## Tuning the band gap of GeTe (R3m) by biaxial strain in the (11-20) plane

I want to know at what biaxial strain in the (11-20) plane the band gap of GeTe (R3m) comes to 0.247 eV, within 0.010 eV, and I determine this from PBEsol calculations run in FLEUR MaX-R8.1. My runs are limited to -1.5, -1, -0.5 and 0 %.

The first run, at 0 %, gives 0.398 eV.
The first run was at the end of the setting range, and its value was too high. With only one direction left, I moved to -0.5 %, which gave 0.320 eV.
A linear estimate from the last two points puts the target near -0.97 %. I ran the closest setting, -1 %, and got 0.242 eV.
The result is within tolerance of the target, so no further runs are needed. Total: three runs.

All runs from the steps above appear below in chronological order.

| strain (%) | band gap (eV) |
|---|---|
| 0 | 0.398 |
| -0.5 | 0.320 |
| -1 | 0.242 |